Question: which of the 11 films that contain tantalum has an ionisation energy of 6.240 eV, within 0.040 eV? I calculate the ionisation energy with PBE in Quantum ESPRESSO, one candidate at a time.

The mean nearest-neighbour distance of every candidate is known from earlier calculations. I list them here.

| candidate | crystal structure | film | mean nearest-neighbour distance (Å) |
|---|---|---|---|
| LaTaN2F2(110) | Cmc2_1 | 3.7 Å | 2.0400 |
| TaAlO4(001) | C2/m | 6.2 Å | 1.8742 |
| TaSi2BiO8(100) | I-4m2 | 10.3 Å | 1.7360 |
| LaTaO4(010) | Cmc2_1 | 22.5 Å | 2.0367 |
| TaNO(001) | C2/m | 12.9 Å | 1.9468 |
| ScTaO4(001) | P2/c | 10.3 Å | 1.9410 |
| TaGaO4(010) | Pmc2_1 | 10.0 Å | 1.9540 |
| Li2TaNbO6(11-20) | R-3 | 7.8 Å | 1.9042 |
| TaTlS3(010) | Pnma | 7.1 Å | 2.4176 |
| TaNbO5(100) | Pmn2_1 | 9.6 Å | 1.8813 |
| TaVO5(100) | Pmn2_1 | 3.8 Å | 1.7581 |

Earlier results for films that contain tantalum show that those with a larger mean nearest-neighbour distance mostly have a lower ionisation energy. I use this to choose the next candidate.

The first crystal I calculate is TaNO(001), with an ionisation energy of 6.040 eV.

Since the value is too low, I pick TaNbO5(100), whose mean nearest-neighbour distance is smaller at 1.8813 Å. Result: 6.224 eV.

That is the one. I stop here.